At what share of Se replaced by Te does Cd2SeS (P3m1) reach a longitudinal speed of sound of 3.75 km/s, within 0.02 km/s? I worked it out with PET-OMat-S+D3(BJ) calculations in UPET 0.3.1. Runs are only possible at 0, 33.3, 66.7 and 100 %, so I'll stick to those.

My first run was at 100 %, which gives 3.42 km/s. A run at one limit of the range gave a value that is too low. The search can only move inward from there. Next comes 66.7 %, with a result of 3.49 km/s. The last step helped but wasn't enough, so I went further to 33.3 %, which comes out at 3.65 km/s. From a linear estimate on the last two runs, the target should be at about 12 %. I went with 0 %, the nearest option, and it gives 3.75 km/s. That meets the target within the tolerance, after four runs.